The question was which of 11 crystals of three elements has a mean nearest-neighbour distance of 2.711 Å, within 0.040 Å. The mean nearest-neighbour distance had to be calculated with LAK in VASP 6.6.1 for one candidate at a time.

The known values of mean atomic mass for the candidates are these:

```json
[
  {"candidate": "TaNiSi (half-Heusler)", "mean atomic mass (u)": 89},
  {"candidate": "Ga3AlN4 (P-43m)", "mean atomic mass (u)": 37},
  {"candidate": "HfAlAu (half-Heusler)", "mean atomic mass (u)": 134},
  {"candidate": "B3AsO6 (C2)", "mean atomic mass (u)": 20},
  {"candidate": "Ga2CO (P3m1)", "mean atomic mass (u)": 42},
  {"candidate": "LuTaO4 (Cmmm)", "mean atomic mass (u)": 70},
  {"candidate": "Fe3Co2Pt (P4/mmm)", "mean atomic mass (u)": 80},
  {"candidate": "SiGeO4 (F-43m)", "mean atomic mass (u)": 27},
  {"candidate": "NbAlO4 (C2/m)", "mean atomic mass (u)": 31},
  {"candidate": "BeCd3Se4 (P-43m)", "mean atomic mass (u)": 83},
  {"candidate": "Ta2CN (P-62m)", "mean atomic mass (u)": 97}
]
```

In earlier results for crystals of three elements, the mean atomic masses and mean nearest-neighbour distances mostly rise together, a higher mean atomic mass going with a larger mean nearest-neighbour distance. I used this when choosing among the candidates.

I began with TaNiSi, whose mean nearest-neighbour distance came out as 2.462 Å.

To bring the value up, the next crystal needed a higher mean atomic mass. I took Ta2CN, with 97 u, and the result was 2.114 Å.

Contrary to the rule of thumb, Ta2CN moved the result away from the target. The mean atomic mass clearly does not decide the matter alone, and the search went on. As the value was too low, I moved to HfAlAu, whose mean atomic mass of 134 u is higher. It gave 2.723 Å.

The search can stop here, as this crystal matches the target value, 2.711 Å.